The question is which of 14 crystals that contain oxygen has a minimum direct gap of 4.54 eV, within 0.20 eV. The minimum direct gap is calculated with r2SCAN+rVV10 in VASP 6.6.1, one candidate at a time.

Based on earlier calculations, the candidates have the following formation energy:

| candidate | structure | formation energy (eV/atom) |
|---|---|---|
| LaYAl2O6 | Imm2 | -3.7384 |
| In2Ge2O5 | P-3m1 | -1.2054 |
| PdO2 | CdI2 type | -0.5220 |
| In2O3 | R-3c | -1.9185 |
| BaLaAlO4 | I4mm | -3.4698 |
| CdSnO2 | P4mm | -1.1681 |
| TlCu7O4 | P2/m | -0.5136 |
| CdSnO2 | P4/nmm | -1.1833 |
| Sr2TaBiO6 | Pmm2 | -2.6860 |
| HfSnO3 | cubic perovskite | -2.6997 |
| YGaO3 | Pnma | -3.1213 |
| Ge2CO2 | I-4m2 | -0.7969 |
| WSnO5 | I4mm | -1.8619 |
| LaYO3 | P3m1 | -3.8469 |

To pick the next candidate, it helps that earlier results for crystals that contain oxygen show the minimum direct gap mostly falling as the formation energy rises: a higher formation energy tends to mean a smaller minimum direct gap.

Starting with In2O3, the result is 1.81 eV. With the last result too low, LaYO3 follows (formation energy -3.8469 eV/atom, which is lower), and it gives 4.83 eV. Based on a straight line through the previous two results, a formation energy of about -3.6617 eV/atom should do it. That makes LaYAl2O6 (-3.7384 eV/atom) the best choice left, and it gives 4.63 eV. Close enough: this is the crystal that was wanted.